Matching a desired density among crystals of space group C2 that contain germanium

Which of 10 crystals of space group C2 that contain germanium has a density of 8.0 g/cm³, within 0.1 g/cm³? To find out, the density is calculated with PBE in CP2K 2026.2, one candidate at a time. For every candidate, the mean atomic mass is known in advance and given in the following table.

```
candidate      mean atomic mass (u)
TiTaSi3Ge                      64.3
Al3Mo3Si2Ge                    55.3
ZrTaSi2Ge2                     78.9
ZrRuSi2Ge2                     65.6
Zn2Ge2AsP3                     55.5
GeSn3F8                        48.4
ZrHfTi2Si6Ge2                  56.6
Si5Ge6Sn                       57.9
Ti2AlSi2Ge                     41.9
SiGe3O8                        31.2
```

In earlier calculations on crystals of space group C2 that contain germanium, a higher mean atomic mass has mostly been accompanied by a higher density, which gives the search a sensible direction.

For ZrHfTi2Si6Ge2, the first crystal tried, the result is 5.9 g/cm³. The value lies below the target. A higher mean atomic mass is needed, and ZrTaSi2Ge2, with 78.9 u, gives 8.0 g/cm³. With that, the target of 8.0 g/cm³ is met within the tolerance, and the search has found its crystal after two runs.